The task is to find, among 13 crystals that contain cadmium, one with a bulk modulus of 147.66 GPa ± 3.00 GPa. Candidates are calculated one after another with PBE in VASP 6.6.1.

For each candidate, the table lists the volume per atom obtained in earlier calculations.

```json
[
  {"candidate": "Mg2CdHgTe3S", "structure": "Pmm2", "volume per atom (Å³)": 32.556},
  {"candidate": "KCdF3", "structure": "cubic perovskite", "volume per atom (Å³)": 17.869},
  {"candidate": "HgCdTe2", "structure": "R3m", "volume per atom (Å³)": 36.564},
  {"candidate": "Zn3Cd2Te3Se2", "structure": "R3m", "volume per atom (Å³)": 29.635},
  {"candidate": "MgCd2Te2S", "structure": "Imm2", "volume per atom (Å³)": 31.604},
  {"candidate": "Mg3Cd3TeSe2S3", "structure": "P31m", "volume per atom (Å³)": 27.496},
  {"candidate": "CdFeCo2", "structure": "Heusler", "volume per atom (Å³)": 13.275},
  {"candidate": "Cd2Pt", "structure": "antifluorite", "volume per atom (Å³)": 22.495},
  {"candidate": "Mg2CdPI2Cl", "structure": "P4/mmm", "volume per atom (Å³)": 26.999},
  {"candidate": "MgZn3Cd2O6", "structure": "C222", "volume per atom (Å³)": 13.757},
  {"candidate": "ZnCd", "structure": "WC type", "volume per atom (Å³)": 19.290},
  {"candidate": "Cd2Hg2SeS3", "structure": "P3m1", "volume per atom (Å³)": 27.500},
  {"candidate": "GaCd2Ni3", "structure": "P4/mmm", "volume per atom (Å³)": 14.369}
]
```

Earlier results for crystals that contain cadmium show that those with a larger volume per atom mostly have a lower bulk modulus. This guides the choice of the next candidate.

1. We start with Mg3Cd3TeSe2S3. Its bulk modulus comes out as 46.98 GPa.
2. Since the value is too low, the next crystal should have a smaller volume per atom. The choice is CdFeCo2, at 13.275 Å³, and it yields 148.42 GPa.

The deviation is within the tolerance. The crystal sought has therefore been found after two runs.